I search 15 films with (11-20) faces for an electron affinity of 2.41 eV, within 0.10 eV. Each candidate gets its own WC calculation in GPAW. The geometries are those relaxed with PBEsol, a separate step with another method.

Earlier calculations give the band gap for each candidate, listed below.

```
candidate,crystal structure,film,band gap (eV)
Mg3HgTe2S2(11-20),P3m1,6.5 Å,2.1
Ca2SF2(11-20),–,"10 Å, Ca at the surface",3.2
BaCaS2(11-20),R-3m,4.2 Å,2.9
SrCd2Sb2(11-20),–,"9 Å, Sb at the surface",0.7
Hg2SeS(11-20),P3m1,8.5 Å,0.9
GaInSb2(11-20),P3m1,4.5 Å,1.3
MgZnO2(11-20),P3m1,9.8 Å,2.1
CdZnS2(11-20),–,"8 Å, S at the surface",2.1
KBrO3(11-20),R3m,8.9 Å,4.1
SnPbTe2(11-20),R-3m,9.0 Å,0.7
HgCdTe2(11-20),R3m,9.2 Å,1.0
LiCuBrCl(11-20),P3m1,5.8 Å,2.4
Cd2AsCl(11-20),P3m1,8.9 Å,0.7
BaPbH6(11-20),R-3m,3.6 Å,0.9
Mg3Te2S(11-20),P-3m1,10.0 Å,0.4
```

Among films with (11-20) faces, a larger band gap mostly goes with a smaller electron affinity, according to earlier results. That guides which candidate I try.

The first candidate is SnPbTe2(11-20), with an electron affinity of 3.79 eV.

That is too high, so I take a crystal with a larger band gap next: Mg3HgTe2S2(11-20), whose band gap is 2.1 eV. It gives 3.49 eV.

The value is too high. Next is Ca2SF2(11-20), with a larger band gap of 3.2 eV, and it gives 1.45 eV.

A linear estimate places the target at a band gap near 2.7 eV. Among the remaining crystals, BaCaS2(11-20) with 2.9 eV is closest. It gives 1.63 eV.

Since the result lies below the target, I pick LiCuBrCl(11-20), whose band gap is smaller at 2.4 eV. It gives 2.33 eV.

This meets the target 2.41 eV within the tolerance, and the search ends with this crystal.